Here the task is to find, among 10 crystals of two elements, a crystal with an electronic permittivity of 2.024, within 0.100. The electronic permittivity is calculated in VASP with LDA, candidate by candidate. The crystal structures had been relaxed beforehand with PBE. The band gap of every candidate is known from previous calculations and is collected in the following table.

```
candidate    structure  band gap (eV)
BP         zinc blende            1.2
ScF3         ReO3 type            6.0
TlI          rock salt            2.0
NaF          rock salt            5.7
AlN           wurtzite            4.0
Si3N4           P6_3/m            4.1
BaCl2         fluorite            5.0
BaF2          fluorite            6.3
LiF          rock salt            8.6
BaH2          fluorite            0.8
```

Earlier results for crystals of two elements show that those with a larger band gap mostly have a lower electronic permittivity. This relation guides the choice among the candidates.

For BaF2, the first candidate, the calculated electronic permittivity is 2.372. Since the value is too high, LiF is chosen next for its larger band gap of 8.6 eV. It yields 2.083. It is thus the crystal that was looked for.